Isotropic strain as a means of adjusting the band gap of CdS (wurtzite)

We searched for the isotropic strain at which the band gap of CdS (wurtzite) equals 0.90 eV to within 0.01 eV. All runs used PBE as implemented in the unnamed code. Calculations are available only at 0, +0.6, +1.2, +1.8, +2.4 and +3 %.

We started at 0 % and obtained 1.11 eV. The search began at an extreme setting. That run gave a value above the target. All remaining candidates therefore lie on one side. The next run, at +0.6 %, gives 1.07 eV.

Drawing a straight line through the last two results gives about +3.15 % for the target. The closest setting available, +3 %, gave 0.90 eV. This lies within the tolerance of the target value. No further runs are needed.